## Finding the strain along [110] under uniaxial stress that gives Ta (bcc) a set density

We want to find the strain along [110] under uniaxial stress at which the density of Ta (bcc) reaches 15.97 g/cm³, within 0.01 g/cm³. We answer this with calculations using BLYP in SIESTA. The runs are limited to 0, +0.8, +1.6 and +2.4 %.

We begin with a run at 0 %. It gives 16.00 g/cm³. It is known that stretching a crystal usually lowers its density. The current value is too high, so the next setting was +1.6 %. This run gave 15.93 g/cm³. We draw a straight line through the last two results. It meets the target at about +0.69 %. So we run at +0.8 %, the closest available setting, and get 15.97 g/cm³. That is close enough to the target of 15.97 g/cm³. The search stops here.